Which of 8 films that contain nickel has a maximum atomic spin moment of 0.914 μB, within 0.090 μB? The maximum atomic spin moment is calculated for one candidate at a time, with PBE in SIESTA. Geometry relaxation was done separately, using PBEsol. Earlier calculations give the density of states near the Fermi level for every candidate. These values are listed here.

| candidate | crystal structure | film | DOS within 0.2 eV of the Fermi level (states/eV per atom) |
|---|---|---|---|
| Ni2Cu3(110) | I4/mmm | 3.5 Å | 1.18 |
| NiPd(11-20) | R-3m | 6.6 Å | 1.57 |
| ScMnNi2P2(010) | Pmc2_1 | 13.7 Å | 0.66 |
| FeCoNi(010) | Imm2 | 5.3 Å | 1.19 |
| CoNiPd(110) | I4mm | 7.3 Å | 1.20 |
| MnNiSb2(11-20) | – | 8 Å, Ni at the surface | 0.74 |
| Ni6Pt(100) | C2/m | 5.0 Å | 1.72 |
| Fe2CoNi(110) | P4/mmm | 8.1 Å | 0.73 |

Known trend for films that contain nickel: as density of states near the Fermi level rises, maximum atomic spin moment mostly falls. The choice of candidates follows this.

The first candidate is Ni6Pt(100). Its maximum atomic spin moment comes out as 0.768 μB. Too low. So the next pick has a lower density of states near the Fermi level. NiPd(11-20), with 1.57 states/eV per atom, gives 0.907 μB. This is the crystal the search was for. The search ends.